Finding the pressure that gives Ge2C3 (R3m) the wanted density

We looked for the pressure at which the density of Ge2C3 (R3m) comes to 5.47 g/cm³, give or take 0.02 g/cm³. All runs were done with rVV10 in Quantum ESPRESSO. Keep in mind that results exist only at 0, 2, 4, 6 and 8 GPa.

Starting at 0 GPa, we get 5.17 g/cm³. So far the result is too low. We know that pressure raises the density, so the search moves to 4 GPa. That run gives 5.39 g/cm³. From the last two runs, a linear estimate gives roughly 5.5 GPa. The next run is at 6 GPa, the nearest available, and gives 5.48 g/cm³. That is within the tolerance, so the search stops here.